The density as a search criterion across crystals of four elements

We look among 9 crystals of four elements for one with a density of 10.74 g/cm³, within 0.10 g/cm³. The density is calculated for one candidate at a time, with r2SCAN in GPAW 26.7.0. The mean atomic mass is known for every candidate. It is listed below.

```
candidate   structure  mean atomic mass (u)
YVNi2Sn2          R3m                 82.44
ScCuTeS          Pmm2                 67.04
SrPt2BiP         I4mm                143.55
Cs2RbAgF6       Fm-3m                 57.31
Si2Ge3Sn2C         Pm                 65.44
KLiMnCl6         P312                 34.85
YSc2InO6           R3                 38.96
KYSn2O6          Amm2                 46.14
SrSn2PbO6       P-6m2                 62.82
```

Among crystals of four elements, those with a higher mean atomic mass mostly have a higher density, according to earlier results. The search uses this trend.

A first calculation, for SrSn2PbO6, gives 6.91 g/cm³. Below the target, the search moves to a higher mean atomic mass and takes SrPt2BiP (143.55 u). This gives 10.69 g/cm³. It meets the target within the tolerance. The search ends after two runs.